**Strain along [11-20] under uniaxial stress as a means of setting the volume per atom of YAgGe (P-62m)**

For YAgGe (P-62m), the strain along [11-20] under uniaxial stress is sought that yields a volume per atom of 20.861 Å³, with a tolerance of 0.010 Å³. Answers are obtained from PET-OMat-S calculations carried out with UPET 0.3.1. In the present work, only the settings -3, -2, -1 and 0 % were accessible to calculation.

The first run, at 0 %, gives 20.949 Å³. The current value is too high. As stretching a crystal usually gives it more volume, the appropriate next setting is -1 %, for which the calculation returned 20.854 Å³. This falls within the tolerance, and the search is accordingly concluded.